### Determination of the share of S replaced by Se at which CdS (zinc blende) attains a target volume per atom

The share of S replaced by Se at which the volume per atom of CdS (zinc blende) reaches 29.809 Å³, within 0.200 Å³, was sought by calculations at the PET-OMat-S level with UPET. Only the settings 0, 25, 50, 75 and 100 % can be used for the runs.

The search was started at 25 %. The result was 27.051 Å³.

The first value lies below the target. To establish which way to proceed, a second run was carried out at 75 %. The result was 28.923 Å³.

A linear estimate from the two most recent runs gives about 99 %. Since 100 % is the nearest available setting, it was used. The result was 29.898 Å³.

The target of 29.809 Å³ is thus met within the tolerance, and the search is ended after three runs.